Finding a target density of states near the Fermi level among films with (100) faces that contain ruthenium

Calculations with r2SCAN in the unnamed code are used to identify which of 16 films with (100) faces that contain ruthenium reaches a density of states near the Fermi level of 0.61 states/eV per atom, within 0.03 states/eV per atom, by taking the candidates one at a time. Each candidate's mean nearest-neighbour distance is available from earlier calculations, and the table that follows sets these values side by side.

```
candidate       crystal structure    film  mean nearest-neighbour distance (Å)
RuWN(100)                  P4/nmm   7.0 Å                               2.1788
Ru2Si(100)                   Pnma   7.9 Å                               2.4377
Al3Ru4Mo(100)              I4/mmm   6.4 Å                               2.5610
Zn3Ru(100)                 I4/mmm   3.7 Å                               2.4808
LaRu2As2(100)              I4/mmm   8.4 Å                               2.5381
PtRu3(100)                   Imm2   5.4 Å                               2.5122
Al3NiRu(100)                 I4mm   6.1 Å                               2.4325
V2CoRuGe2(100)             Pmn2_1   5.7 Å                               2.3542
SrRu2As2(100)              I4/mmm   8.3 Å                               2.5730
Nb7Ru(100)                 I4/mmm   4.6 Å                               2.6461
IrRu2(100)                   Immm   9.5 Å                               2.5880
RuB2(100)                    Pmmn  11.4 Å                               1.8985
Sc3RuC4(100)                 Immm   6.6 Å                               1.8393
RuSn2(100)                 I4/mcm   9.5 Å                               2.6701
RuWO4(100)                   Cmmm  13.6 Å                               1.9113
Rh2Ru5(100)                  C2/m   8.8 Å                               2.5679
```

In earlier results for films with (100) faces that contain ruthenium, a larger mean nearest-neighbour distance has mostly been accompanied by a higher density of states near the Fermi level. We use this trend to decide which of the candidates to examine.

Taking Ru2Si(100) first, we obtain 0.71 states/eV per atom. Being above the target, the result points toward a smaller mean nearest-neighbour distance, so we calculate V2CoRuGe2(100) (2.3542 Å) and find 0.89 states/eV per atom. V2CoRuGe2(100) brings the value further from the target, contrary to the guide. The mean nearest-neighbour distance is therefore not all that counts, and the search continues. Because the last value is too high, the next candidate should have a smaller mean nearest-neighbour distance. RuWN(100), at 2.1788 Å, is chosen and yields 0.62 states/eV per atom. This is within the tolerance around the target of 0.61 states/eV per atom, so the crystal sought has been found.